## Crystals of space group Imm2 screened for a given mean nearest-neighbour distance

Calculations with PET-OMAD-S in UPET were made, one candidate at a time, to find which of 12 crystals of space group Imm2 had a mean nearest-neighbour distance of 2.795 Å within 0.030 Å. Known values of the mean atomic mass for the candidates were as follows:

```
candidate     mean atomic mass (u)
SiGe2Sn3                     88.25
La2AlPtPb2                  152.38
Ga2InN3                      49.38
MgZn2Cd2Te5                 101.79
MgAl2In2CdS8                 48.34
TiRuMo2C2                    60.81
GeSn2Pb2                    144.89
TaNbCS                       79.48
GeBi2Te2S2                  115.70
TaNbSbAs                    117.63
Sc2GeSe3S                    61.64
Zr2HfCN2                     66.83
```

For crystals of space group Imm2, a higher mean atomic mass had mostly gone with a larger mean nearest-neighbour distance in earlier results, and this was used to decide which candidate to try. The search began with SiGe2Sn3, which gave 2.580 Å. This was too low, so a crystal with a higher mean atomic mass came next: TaNbSbAs, whose mean atomic mass was 117.63 u. It gave 2.651 Å. Being too low, the result pointed to a higher mean atomic mass. GeSn2Pb2 (144.89 u) was calculated next and gave 2.785 Å. That result was within the tolerance, and the search among the crystals ended with this one.